Task: find the biaxial strain in the (001) plane at which CsPbCl3 (cubic perovskite) has a density of 3.859 g/cm³ ± 0.006 g/cm³, using CHGNet 0.3.0 in the chgnet package. Runs can be done only at -1, -0.5, 0, +0.5 and +1 %.

At -1 %, the first result is 3.970 g/cm³.

So far the result is too high, and stretching a crystal usually lowers its density. The search therefore moves to -0.5 % and obtains 3.945 g/cm³.

The linear estimate from the last two runs is about +1.22 %, so the next run is at +1 %, the closest available setting: 3.855 g/cm³.

The result is close enough to 3.859 g/cm³, and the search ends here.